## Using pressure to adjust the minimum direct gap of SiO2 (P6_222)

Our task is to find the pressure that brings the minimum direct gap of SiO2 (P6_222) to 7.51 eV, within 0.01 eV. Each trial is a calculation with HSE06, run in VASP. These results rest on structures relaxed with PBE, which is another method than the one used here. Runs can only be made at 0, 2.5, 5 and 10 GPa.

We start at 0 GPa. The result is 7.44 eV. The opening run, at one extreme of the settings, fell short of the target. Because of this, only settings on one side are left. We try 2.5 GPa next and obtain 7.51 eV. The result lies within the tolerance, so no further runs are needed.